### Finding a crystal with a set volume per atom among crystals with the Heusler structure

The target is a volume per atom of 14.68 Å³, within 0.70 Å³. The candidates are 15 crystals with the Heusler structure. Each run uses optB86b-vdW in VASP on one candidate.

The table below lists the known mean atomic mass of each candidate.

```
candidate,mean atomic mass (u)
MnGaPd2,84.38
Ca2AuSb,99.72
TaAlFe2,79.91
Cr2TlCo,91.83
NbAlFe2,57.89
MnNi2Si,50.10
Ni2ReSi,82.92
LiIn2Pt,107.92
LiAl2Rh,40.95
Cr2GaCo,58.16
Al2RhOs,86.78
LiCd2Pt,106.71
Ba2AuSb,148.35
VNi2Si,49.10
Sr2AuSb,123.49
```

Within crystals with the Heusler structure, the volume per atom is mostly larger where the mean atomic mass is higher. This rule from earlier results directs the search.

A first calculation for Ba2AuSb yields a volume per atom of 34.06 Å³. The value is above the target. The next candidate should have a lower mean atomic mass. Cr2GaCo has 58.16 u, and it gives 12.35 Å³. The result is too low. So the search turns to a higher mean atomic mass. The choice is TaAlFe2, at 79.91 u. Its result is 12.68 Å³. The value is below the target. The next candidate should have a higher mean atomic mass. Al2RhOs has 86.78 u, and it gives 13.47 Å³. A straight line through the last two results puts the target at a mean atomic mass of about 97.30 u. Among the remaining candidates, Ca2AuSb comes nearest, at 99.72 u. It gives 25.77 Å³. This result is too high. A crystal with a lower mean atomic mass is therefore next. This is Cr2TlCo, with a mean atomic mass of 91.83 u. It gives 15.03 Å³. The tolerance is met. The search ends after six runs.